We determine the biaxial strain in the (001) plane at which BaZr2SnO6 (Pmm2) attains an in-plane stress of 1.333 GPa to within 0.200 GPa, using PET-MAD-S 1.6 in UPET. Only the settings -1, -0.5, +0.5 and +1 % are admissible for the calculations.

A first calculation at -1 % returns -2.369 GPa.

+0.5 % is chosen next because the value is too low and more stretching needs more tensile stress. This run gives 1.216 GPa.

No further adjustment is required, as this result meets the tolerance.